**Finding the pressure that gives W2Si3Ge (Cmmm) a chosen lattice parameter b**

At which pressure does W2Si3Ge (Cmmm) have a lattice parameter b of 7.8311 Å, within 0.0040 Å? Calculations with PBEsol in the unnamed code provide the answer. We cannot choose the setting freely, because runs are possible only at 0, 2.5, 5 and 7.5 GPa.

The first run, at 2.5 GPa, gives 7.8800 Å.

Our current result is too high. We know from physics that pressure usually shortens the lattice parameters. This points to 7.5 GPa as the next setting, and the calculation gives 7.8329 Å.

This is within the tolerance of the target, so the search ends here.